# Matching a wanted minimum direct gap within crystals of space group Pmn2_1

The aim is to find which of 11 crystals of space group Pmn2_1 has a minimum direct gap of 1.398 eV to within 0.200 eV. Candidates are taken one at a time and calculated with PBEsol in the unnamed plane-wave code. The candidates and their volume per atom, as known from earlier calculations, are these:

```
candidate,volume per atom (Å³)
YHO2,11.275
Cd2SeS,26.347
Li3PO4,9.645
TiWO5,13.067
HfGeO4,10.944
ZrGeO4,11.072
CsRbPb2Cl6,31.434
CdCu2SiS4,18.654
TiGeO4,9.891
Li3TaO4,11.141
FePI,17.360
```

In crystals of space group Pmn2_1, as earlier results show, the minimum direct gap mostly decreases as the volume per atom becomes larger. This served as our guide in the search.

For FePI, the first candidate, the calculated minimum direct gap is 0.759 eV.

The result is below the target. We therefore pick TiWO5, whose volume per atom is smaller at 13.067 Å³, and obtain 1.488 eV.

This is the crystal we were looking for, so the search ends here.